The aim here is to find the biaxial strain in the (100) plane at which ZrSi2GeO8 (P2/m) has a volume per atom of 9.46 Å³ to within 0.02 Å³. We address this with rigid-ion Morse in LAMMPS. Runs are available at -2, -1, 0, +1 and +2 % and at no other settings.

The first run, at 0 %, gives 9.67 Å³. The value so far is too high. Since stretching a crystal usually gives it more volume, the next run moved to −1 %, which gave 9.57 Å³. Following a straight line through the two most recent runs, we expect the target around −2.1 %. At −2 %, the nearest available setting, we obtain 9.47 Å³. That result lies within the tolerance, and no further runs were needed. The search took three runs in total.